Which of 13 crystals that contain oxygen has a band gap of 2.2 eV, within 0.2 eV? We calculate the band gap one candidate at a time with evGW0@r2SCAN in VASP. The geometries used here come from earlier relaxations with HSE06. For all candidates, the mean atomic mass is known in advance:

```
candidate              mean atomic mass (u)
Ca2ZrO4 (I4/mmm)                       33.6
SrSnO3 (Pnma)                          50.9
TiO2 (P6_3/mmc)                        26.6
BaCaTi2O6 (Pmm2)                       36.9
Na4InBH8Cl2O8 (P-4m2)                  17.7
YCuSeO (P4/nmm)                        61.9
Cd4SiGeO8 (P2/m)                       48.5
SrSnO3 (Imma)                          50.9
Ca2HfO4 (I4/mmm)                       46.1
Na2BiSbO4 (C2)                         55.1
BaCaSnO4 (Cmc2_1)                      51.4
ZrSn3O8 (Immm)                         47.9
Ca2Ti2SO5 (Fmm2)                       28.8
```

For crystals that contain oxygen, earlier results suggest that the band gap is mostly smaller where the mean atomic mass is higher, and the search follows this trend.

Ca2ZrO4 comes first, and its band gap is 5.2 eV. The result is above the target. Next is YCuSeO, with a higher mean atomic mass of 61.9 u, giving 2.2 eV. This is the crystal we were after, which completes the search.